For Al5Rh2Ru3 (P4/mmm), we seek the biaxial strain in the (100) plane that brings the strain normal to the plane to 1.87 %, allowing a deviation of 0.20 %. The values come from unnamed-code calculations with PBEsol. Calculations are available at -2, -1, +1 and +2 % and at no other settings.

At -1 %, the starting point, the result is 0.89 %.

The value so far is too low. Since a crystal that is stretched in a plane usually gets thinner across it, the next setting is -2 %, which gives 1.86 %.

Here the result agrees with the target of 1.87 % to within the tolerance, and the search closes after two runs.